For ScPb2SbO6 (P4/mmm), the pressure is varied until the minimum direct gap reaches 2.229 eV, within 0.004 eV. Each value comes from PBE in VASP 6.6.1. Settings available for runs: 0, 2, 4, 6 and 8 GPa. Intermediate values are not covered.

The search begins at 0 GPa, with a result of 2.176 eV.

4 GPa is tried next and gives 2.230 eV. It was the only direction left, because the first run used an extreme setting and its value was too low.

With this result inside the tolerance, the search is complete.

Exactly 2.229 eV would need about 3.93 GPa, interpolated from the runs.